Which of 8 crystals that contain magnesium has a minimum direct gap of 1.47 eV, within 0.05 eV? To find out, we calculate the minimum direct gap for one candidate after another with PBEsol in GPAW. Below is the volume per atom of every candidate as obtained in earlier calculations.

| candidate | structure | volume per atom (Å³) |
|---|---|---|
| MgZnMo2O8 | P2 | 10.815 |
| Mg4TeSeS2 | Cmmm | 20.263 |
| Mg2Zn2Te3Se | Fmm2 | 28.793 |
| MgGeAsP | I2_12_12_1 | 23.284 |
| MgZn8CdSe10 | P3m1 | 23.259 |
| MgSiN2 | R3m | 10.890 |
| CaMgAsI | Pmm2 | 35.776 |
| Mg2CrMoO8 | Amm2 | 12.596 |

Since earlier results for crystals that contain magnesium show that those with a larger volume per atom mostly have a smaller minimum direct gap, we let the volume per atom guide which candidate comes next. The search begins with CaMgAsI, at 1.32 eV. Because the result is too low, we choose Mg2Zn2Te3Se next, whose volume per atom of 28.793 Å³ is smaller. Its value is 1.45 eV. This is the crystal we were looking for, so the search ends here, after two runs.